**Al6CuIr (P-6m2): the pressure required for a given lattice parameter c**

For Al6CuIr (P-6m2), the pressure was sought at which the lattice parameter c equals 7.572 Å, within 0.009 Å. The answer was obtained from PBE calculations in GPAW 26.7.0. No runs can be made at settings other than 0, 2.5, 5 and 10 GPa.

The first run, at 2.5 GPa, gave 7.619 Å. It is known that pressure usually shortens the lattice parameters. With the current value too high, the search was therefore moved to 10 GPa, where 7.485 Å was found. The last two runs, joined by a straight line, reach the target at about 5.1 GPa. The run at 5 GPa, the nearest available setting, gave 7.570 Å. This lies within the tolerance, and the search was stopped after three runs.